Runs with r2SCAN in VASP were used to locate the biaxial strain in the (001) plane at which the density of MgPb2TeO6 (Fm-3m) equals 8.742 g/cm³ to within 0.010 g/cm³. The set of possible settings is fixed: -0.75, 0, +0.75 and +1.5 %.

I started at 0 %, which gives 8.669 g/cm³. So far the value is too low. The next setting follows from the fact that stretching a crystal usually lowers its density, which points to -0.75 %. Its result is 8.743 g/cm³. That meets the target within the tolerance, and the search ends there.